## Finding the biaxial strain in the (001) plane that gives Li6WSiTe8 (P-42m) the wanted in-plane stress

The aim is to locate the biaxial strain in the (001) plane for which Li6WSiTe8 (P-42m) has an in-plane stress of -0.163 GPa, accurate to 0.030 GPa, and SIESTA 5.4.2 calculations at the PBE level serve this purpose. It should be kept in mind that the available settings are limited to -1.6, -0.8, +0.8 and +1.6 %.

The search begins at +0.8 %, where the result is 0.157 GPa. The result so far was too high, and since more stretching needs more tensile stress, the next run used -1.6 %, which gave -0.323 GPa.

Linear estimation from the two most recent results places the target near -0.80 %. The closest setting on offer is -0.8 %, where the result is -0.154 GPa. Since this meets the target of -0.163 GPa within the tolerance, the search ended here, having required three runs in all.